Search among crystals that contain copper for a target mean nearest-neighbour distance

Target: mean nearest-neighbour distance of 2.274 Å (tolerance 0.030 Å). Candidates: 16 crystals that contain copper. Method: r2SCAN+rVV10, the unnamed code, one candidate per run. Known values of mean atomic mass for all candidates:

```
candidate           mean atomic mass (u)
Ga2CuS4 (P-3m1)                    47.32
CuPN2 (I-42d)                      30.63
CuGeAsSe (R3m)                     72.52
SrCaCu2P2 (P-3m1)                  52.79
LaYCu2Sb4 (P4mm)                  105.24
Cu4SiGeSn2O12 (R3)                 39.22
InNi2Cu (P4/mmm)                   73.94
Al2CuIr (Heusler)                  77.43
InCuSe2 (I-42d)                    84.08
InCuO2 (R-3m)                      52.59
InCu2Sb (P-6m2)                    90.92
CuPdSi2Ge2 (R3m)                   61.90
TiCu (P4/nmm)                      55.71
K2CuCl4 (P4/mmm)                   40.51
Cu3SbTe4 (I-42m)                  102.85
InCuSe2 (P-4m2)                    84.08
```

In earlier results for crystals that contain copper, mean atomic mass and mean nearest-neighbour distance mostly rise together: a higher mean atomic mass means a larger mean nearest-neighbour distance. This informs which candidate is tried.

1. CuPN2 is calculated first. Result: 1.756 Å.
2. This is too low, so a crystal with a higher mean atomic mass is next: CuGeAsSe, with 72.52 u. It gives 2.358 Å.
3. Fitting a straight line to the last two points gives a mean atomic mass of about 66.67 u. CuPdSi2Ge2, at 61.90 u, is the nearest match left. It yields 2.473 Å.
4. For CuPdSi2Ge2, the deviation from the target increased despite the trend in mean atomic mass. The rule of thumb does not hold in every case. Since the value is above the target, Ga2CuS4 is chosen for its lower mean atomic mass (47.32 u). Result: 2.273 Å.

This crystal fits the search, which ends after four runs.